I looked for the strain along [001] under uniaxial stress that brings the mean nearest-neighbour distance of Ba2GeO4 (I4/mmm) to 2.1857 Å, within 0.0009 Å, using MACE-MPA-0 in MACE 0.3.16. For reference, the setup only allows runs at -1, 0, +1 and +2 %.

At +2 %, the first calculation comes out at 2.1922 Å.

The value so far is too high. Since stretching a crystal usually moves its atoms apart, the next setting to try is +1 %, which gave 2.1890 Å.

A straight-line fit to the last two runs points to about 0.0 %. The nearest setting is 0 %, with a result of 2.1852 Å.

This one is inside the tolerance, which ends the search.